For ScAl2GaO6 (R3), the biaxial strain in the (10-10) plane giving a mean nearest-neighbour distance of 1.8984 Å within 0.0005 Å is located with LDA calculations in VASP 6.6.1. Runs are restricted to 0, +1.2, +2.4 and +3.6 %, and no other settings can be used.

Starting at 0 %, the result is 1.8866 Å. It is known that stretching a crystal usually moves its atoms apart. With the current value too low, +2.4 % was therefore chosen next, and 1.8968 Å was obtained. The direction was right, but the change was too small. At +3.6 %, further on, 1.8994 Å is obtained. The search ends without a match. The results for +2.4 % and +3.6 %, which are adjacent settings, bracket 1.8984 Å, yet both fall outside the tolerance. +3.6 % comes closest, at 1.8994 Å. Linear interpolation places the target at roughly +3.1 %.

The runs are summarised in the following table, in order of execution.

| strain (%) | mean nearest-neighbour distance (Å) |
|---|---|
| 0 | 1.8866 |
| 2.4 | 1.8968 |
| 3.6 | 1.8994 |